### A crystal with the wanted effective hole mass, picked from crystals that contain aluminium

This search goes through 9 crystals that contain aluminium looking for an effective hole mass of 0.322 mₑ (tolerance 0.008 mₑ). Each candidate is calculated on its own, using AM05 in SIESTA 5.4.2.

The table below gives the minimum direct gap of each candidate, taken from earlier calculations.

\begin{tabular}{lr}
\hline
candidate & minimum direct gap (eV) \\
\hline
Al5AsP4 (Cm) & 1.76 \\
AlSb (wurtzite) & 1.06 \\
Al4AsP3 (Amm2) & 1.39 \\
AlCd2AuTe4 (I-42m) & 0.49 \\
LiAlCd2Te4 (I-42m) & 1.69 \\
AlCd2AgTe4 (I-42m) & 0.98 \\
YAlN2 (R-3m) & 2.01 \\
AlCd2CuTe4 (I-42m) & 0.91 \\
LiAl2AgTe4 (I-4) & 1.89 \\
\hline
\end{tabular}

Earlier results for crystals that contain aluminium show that those with a larger minimum direct gap mostly have a larger effective hole mass, which helps pick the next candidate.

Run 1 is Al5AsP4, and the effective hole mass comes out as 0.355 mₑ.

The last result is above the target, so the search moves to a smaller minimum direct gap. Al4AsP3, with 1.39 eV, gives 0.298 mₑ.

From a straight line through the last two results, we'd want a minimum direct gap near 1.55 eV. LiAlCd2Te4 comes nearest (1.69 eV) and gives 0.323 mₑ.

This is the crystal we were looking for, found after three runs.